For SiC (P3m1), the biaxial strain in the (0001) plane is adjusted until the mean nearest-neighbour distance comes to 1.8795 Å, within 0.0004 Å. The mean nearest-neighbour distance is calculated with Tersoff in LAMMPS 22 Jul 2025. Runs are available only at 0, +1, +2 and +3 %.

At 0 %, the first run gives 1.8710 Å.

So far the result is too low. Because stretching a crystal usually moves its atoms apart, the search moved to +2 %. That run gave 1.8766 Å.

From a straight line through the last two runs, the target lies at about +3.0 %. At +3 %, the nearest setting, the result is 1.8795 Å.

The target of 1.8795 Å is reached within the tolerance. The search ends here after three runs.